## Screening sheets that contain tellurium for a given interlayer binding energy

This section looks for an interlayer binding energy of 0.35 J/m², within 0.01 J/m², among 10 sheets that contain tellurium. We compute the interlayer binding energy of each candidate separately, with LDA in GPAW.

Earlier calculations provide the layer spacing for each candidate, as listed in the table.

| candidate | form | layer spacing (Å) |
|---|---|---|
| HfTeS | turned 180°, Te over Hf | 6.32 |
| BiAsTeSe2 | turned 180°, Te over Se | 10.35 |
| WTeSe | parallel, Se over W | 6.64 |
| MoTe2 | turned 180°, Te over a hollow | 7.11 |
| Bi2Te2Se | parallel, Te over Se | 9.80 |
| WTeS | turned 180°, S over W | 6.47 |
| CoTe2 | turned 180°, Te over Te | 5.87 |
| B2TeC | parallel, B over Te | 6.14 |
| GaInTe2 | parallel, Te over a hollow | 8.40 |
| Sb2TeSe2 | turned 180°, Se over Se | 9.62 |

Among sheets that contain tellurium, earlier results link a larger layer spacing to a lower interlayer binding energy in most cases. This guides the search.

For WTeS, the first candidate, the interlayer binding energy is 0.24 J/m².

Since the result is too low, CoTe2 comes next. Its layer spacing of 5.87 Å is smaller. The calculation gives 0.41 J/m².

By a straight line through the last two results, the target needs a layer spacing of about 6.08 Å. We pick B2TeC, whose layer spacing of 6.14 Å is closest. It gives 0.35 J/m².

This meets the target of 0.35 J/m², so the search ends here.